Finding a crystal with a given formation energy among crystals of space group P-3m1

Which of 13 crystals of space group P-3m1 has a formation energy of -2.7882 eV/atom, within 0.1000 eV/atom? We calculate the formation energy for one candidate at a time, with LDA in VASP 6.6.1. Earlier calculations give the volume per atom of each candidate. The table lists them.

| candidate | volume per atom (Å³) |
|---|---|
| Au2Ge2Te5 | 24.406 |
| Ta3SiGe2 | 16.941 |
| ScAlCu2O4 | 10.952 |
| HfNbN2 | 10.684 |
| Al2GaInO6 | 10.010 |
| Co2NiSn6 | 18.737 |
| Zr2HfS6 | 17.995 |
| ScGaCu2O4 | 11.428 |
| Sn5Se2S8 | 22.388 |
| Al2PdSi2 | 16.627 |
| ScInCu2O4 | 12.747 |
| NiRu2 | 12.302 |
| ZnHgPt2Si4 | 17.282 |

For crystals of space group P-3m1, earlier results link the two properties: when the volume per atom is larger, the formation energy is mostly higher. We choose candidates with this in mind.

1. The search begins with Au2Ge2Te5, at a formation energy of -0.0748 eV/atom.
2. Above the target. Next comes ScInCu2O4, with a smaller volume per atom of 12.747 Å³. It gives -2.0354 eV/atom.
3. The result lies above the target. The next candidate needs a smaller volume per atom. We take Al2GaInO6 (10.010 Å³) and get -2.7291 eV/atom.

This crystal meets the target. No further calculation is needed.